### Dependence of the density of Sr2NbRuO6 (I4/m) on the strain along [110] under uniaxial stress

For Sr2NbRuO6 (I4/m), the strain along [110] under uniaxial stress is varied until the calculated density equals 6.32 g/cm³ within 0.01 g/cm³. All runs use PBEsol in VASP 6.6.1. Calculations are available only at the settings -3, -2, -1 and 0 %.

The first run, at 0 %, gives 6.25 g/cm³. At this stage the value was too low. It is known that stretching a crystal usually lowers its density. The search therefore turned to -2 %, and the result was 6.32 g/cm³. This meets the target of 6.32 g/cm³ within the tolerance, and the search concludes after two runs.